**Search among crystals that contain carbon for a target formation energy**

One candidate at a time, the formation energy of 11 crystals that contain carbon is calculated with MS-B86bl in VASP 6.6.1 until one comes to −0.779 eV/atom, within 0.070 eV/atom. The mean nearest-neighbour distance of each candidate is known from previous calculations:

```
candidate  structure  mean nearest-neighbour distance (Å)
Zn2CdC3N6       C2/m                               1.4933
SiC             P3m1                               1.8936
Ta3MoC4        Pm-3m                               2.2175
TaMo3C4        Pm-3m                               2.1921
ZnCd2C3N6       C2/m                               1.5119
Y6Al2C         Fm-3m                               2.6268
YAlCO         P6_3mc                               2.0109
YScCO         P6_3mc                               2.1879
HfTaWC3         Imm2                               2.2191
HfTaNbC3        Imm2                               2.2460
Ni2BC           C2/m                               1.7714
```

For crystals that contain carbon, previous results link a larger mean nearest-neighbour distance to a lower formation energy in most cases, which informs the next choice.

The first candidate is HfTaWC3, with a calculated formation energy of −0.453 eV/atom. The result exceeds the target. Next is a crystal with a larger mean nearest-neighbour distance, HfTaNbC3 (2.2460 Å), which gives −0.744 eV/atom. This crystal meets the criterion, so no further candidates are checked.